Which of the crystals of two elements has the wanted bulk modulus

One candidate at a time, LDA calculations in VASP give the bulk modulus of 10 crystals of two elements, until one reaches 194.45 GPa within 7.00 GPa.

The candidates and their volumes per atom, as found in earlier calculations, are these:

```
candidate    structure  volume per atom (Å³)
CuPd         CsCl type                 12.64
MoSe2         P6_3/mmc                 19.46
SiGe9            I-4m2                 21.94
InN           wurtzite                 15.11
NbV          CsCl type                 15.05
LiMg3            Fm-3m                 20.43
GeSn       zinc blende                 27.80
AgPt3       Cu3Au type                 15.04
TaP              P-62m                 17.31
Li3Cd            Fm-3m                 16.54
```

The choice of candidate follows a pattern seen earlier for crystals of two elements. Where the volume per atom is larger, the bulk modulus is mostly lower.

The first candidate is AgPt3, with a bulk modulus of 259.87 GPa.

Since the value exceeds the target, MoSe2 follows, with a larger volume per atom of 19.46 Å³. It yields 54.17 GPa.

Based on a straight line through the last two values, the target lies at a volume per atom of approximately 16.45 Å³. The closest candidate not yet calculated is Li3Cd, at 16.54 Å³, and its result is 28.25 GPa.

Against the rule of thumb, Li3Cd lies further from the target. Other factors than the volume per atom play a part, and we go on. Since the value falls short of the target, NbV follows, with a smaller volume per atom of 15.05 Å³. It yields 197.85 GPa.

This result lies within the tolerance, which identifies the crystal being searched for.